## Finding the strain along [11-20] under uniaxial stress that gives Hf3Ti2N5 (R-3m) a chosen transverse strain

Aim of this experiment: find the strain along [11-20] under uniaxial stress that brings the transverse strain of Hf3Ti2N5 (R-3m) to 0.251 % (tolerance 0.030 %). Method: PBE, as implemented in the unnamed plane-wave code. No settings other than -1, -0.5, +0.5 and +1 % can be used for a run.

Run 1 is made at +0.5 %. Result: -0.126 %. Known from physics: a crystal that is stretched in one direction usually shrinks across it. With the current value too low, the search moves to -0.5 % and obtains 0.127 %. A straight line through the last two runs reaches the target at about -0.99 %. The nearest available setting is -1 %, which gives 0.254 %. Since this value is within the tolerance, we stop here, after three runs.